For SnPbTeS (Pmm2), I searched for the biaxial strain in the (001) plane that gives a strain normal to the plane of 1.284 % within 0.300 %, using calculations with PBE in VASP 6.6.1. Only -3, -1.5, +1.5 and +3 % could be used as settings in my runs.

At +3 %, where I began, the value came out as -2.340 %. The value so far was too low. Since a crystal that is stretched in a plane usually gets thinner across it, I moved to -1.5 %, which gave 1.346 %. Because this result is within the tolerance of the target, I did not need any further runs.